At which biaxial strain in its plane does the maximum zone-centre phonon frequency without LO shift of GeBi2Te4 (single layer) come to 189.39 cm⁻¹, within 0.60 cm⁻¹? Calculations with MACE-MPA-0 in MACE 0.3.16 answer this. No values are stored for settings other than -1.6, -0.8, 0, +0.8 and +1.6 %.

The search opens with a run at +1.6 %, which gives 182.53 cm⁻¹. A first run at the edge of the range gave a value that was too low. Because settings remain on one side only, 0 % is tried next. It gives 189.02 cm⁻¹. With the target of 189.39 cm⁻¹ met within the tolerance, the search ends.